**Target minimum direct gap in crystals that contain lithium**

We look for a minimum direct gap of 1.782 eV, within 0.080 eV, among 11 crystals that contain lithium. Each candidate gets its own PBE+D3(BJ) calculation in VASP. Before these calculations, the structures had been relaxed with PBE. Each candidate's mean atomic mass is already available. The table shows it:

| candidate | structure | mean atomic mass (u) |
|---|---|---|
| LiAgF2 | I-42d | 38.20 |
| SrLi8CdB4O12 | P2/m | 18.88 |
| LiAgF2 | Pmn2_1 | 38.20 |
| LiBiI4 | Imma | 120.59 |
| Na2LiGaAs2 | Cmce | 45.41 |
| Li3AgBrCl3 | I4mm | 39.37 |
| LiBS2 | I-42d | 20.47 |
| Cs5LiS6 | Amm2 | 71.99 |
| LiAg3Cl4 | C2/m | 59.04 |
| K5LiS6 | Amm2 | 32.90 |
| Li3As | Fm-3m | 23.94 |

Earlier work on crystals that contain lithium links mean atomic mass to minimum direct gap. A higher mean atomic mass mostly comes with a smaller minimum direct gap. The choice of candidates follows this. The search begins with LiAgF2 (I-42d). The result is 1.355 eV. The value falls short. A lower mean atomic mass should help, so LiBS2 (20.47 u) is next. It gives 2.518 eV. A straight line through the last two results puts the target at a mean atomic mass of about 31.69 u. Of the remaining candidates, K5LiS6 comes nearest, at 32.90 u. It gives 1.738 eV. This crystal meets the target. No further candidates are needed.